Which of 10 films with (110) faces has an ionisation energy of 5.24 eV, to within 0.09 eV? The ionisation energy is calculated for one candidate after another with HSE06@PBE in GPAW 26.7.0. The crystal structures used here had been relaxed beforehand with r2SCAN. Each candidate's band gap, taken from earlier calculations, appears in the following table.

```
candidate      crystal structure    film  band gap (eV)
Cd3TeSe2(110)             Cmc2_1   4.3 Å           2.92
CdSe(110)            zinc blende  11.0 Å           1.96
GeSnSe2(110)              Cmc2_1  12.5 Å           1.55
MgTe2(110)                  Pa-3   7.4 Å           1.63
BeSe(110)            zinc blende  20.1 Å           3.18
Ba2MgSO6(110)              Fm-3m   5.5 Å           3.15
Li2Se(110)          antifluorite   4.3 Å           3.98
CdS(110)             zinc blende  10.3 Å           2.42
BN(110)              zinc blende  11.5 Å           3.96
BaWO4(110)              I4_1/amd  11.3 Å           6.02
```

For films with (110) faces, earlier results indicate that ionisation energy is mostly higher where band gap is larger. The search uses this to pick candidates. The first candidate is CdS(110), with an ionisation energy of 6.61 eV. Since the result is too high, GeSnSe2(110) is chosen next for its smaller band gap of 1.55 eV, and it gives 5.00 eV. From the last two results, a straight line points to a band gap of about 1.68 eV. Closest to that is MgTe2(110), with 1.63 eV, which gives 5.20 eV. Being within the tolerance, this crystal concludes the search.